Candidates among crystals of space group P-6m2 for a required maximum atomic spin moment

For 11 crystals of space group P-6m2, the maximum atomic spin moment is computed one by one with PBEsol using VASP 6.6.1, until a value of 6.619 μB within 0.200 μB is found. Values of the volume per atom are available for all candidates from earlier calculations. They are set out in the following table.

```
candidate   volume per atom (Å³)
YFeNiPt3                   16.20
Co3Pd                      11.59
Mn3Fe3Si2                  10.72
EuAl9PdRh                  18.35
Ta2Nb2CrN5                 10.17
Fe4HgPb                    14.78
NbV4MoC6                    9.63
Co6NiAg                    11.19
MnNi3                      10.34
DyFePt4                    17.21
PrFeNi4                    13.22
```

For crystals of space group P-6m2, a larger maximum atomic spin moment has mostly been found together with a larger volume per atom in earlier results, and candidates are chosen on this basis. For DyFePt4, the first candidate, a maximum atomic spin moment of 4.574 μB is calculated. As the value lies below the target, EuAl9PdRh is selected, having a larger volume per atom of 18.35 Å³. It gives 6.615 μB. The search is ended here, since this crystal is the one sought. It was found after two runs.